Screening crystals of three elements for a given minimum direct gap

The task is to find a minimum direct gap of 2.0 eV, within 0.1 eV, among 10 crystals of three elements. Candidates are calculated one at a time using r2SCAN+rVV10 in VASP. Before these calculations, all structures were relaxed with a different method, PBE. The known mean atomic mass of all candidates is listed in the following table.

```
candidate         mean atomic mass (u)
AlAgTe2 (I-42d)                   97.5
MnGeO3 (R-3)                      35.1
ScAlN2 (R-3m)                     25.0
GaAlAs2 (R3m)                     61.6
CsBiF6 (R-3)                      57.0
LiScF4 (R-3m)                     21.3
WMoO6 (P4mm)                      47.0
GaAlSb2 (P3m1)                    85.1
AlGa4N5 (R3m)                     37.6
Zr3HfSe8 (P-42m)                  90.3
```

In earlier results for crystals of three elements, the mean atomic mass and the minimum direct gap mostly moved in opposite directions, with a higher mean atomic mass matching a smaller minimum direct gap. This informs which candidate comes next.

First, MnGeO3: the result is 1.8 eV.

The result falls short of the target. We move to a lower mean atomic mass and take ScAlN2 (25.0 u), which yields 2.0 eV.

This crystal falls within the tolerance and is therefore the match. The search took two runs.